Goal: find which of 10 crystals that contain gallium has a minimum optical phonon frequency of 91.85 cm⁻¹, within 2.00 cm⁻¹. We calculate the minimum optical phonon frequency one candidate at a time with PBEsol+D3 in GPAW 26.7.0.

The table lists the volume per atom of every candidate, taken from earlier calculations.

| candidate | structure | volume per atom (Å³) |
|---|---|---|
| Ga2AsP | P3m1 | 21.4 |
| GaBP2 | P3m1 | 15.6 |
| GaAlP2 | P-4m2 | 20.3 |
| Ga2SeS | P-6m2 | 22.4 |
| GaInS2 | R3m | 22.7 |
| LiGaS2 | R3m | 17.3 |
| GaBP2 | R3m | 15.7 |
| GaAlAs2 | P-4m2 | 22.6 |
| GaB2PN2 | I-4m2 | 9.6 |
| GaIn2P3 | I-4m2 | 23.2 |

Earlier results for crystals that contain gallium show that those with a larger volume per atom mostly have a lower minimum optical phonon frequency. This guides the choice of candidates. We begin the search at GaBP2 (P3m1), which yields 106.15 cm⁻¹. Since the value is too high, we try LiGaS2, which has a larger volume per atom (17.3 Å³). Result: 91.20 cm⁻¹. That settles it. This crystal is the one sought, found after two runs.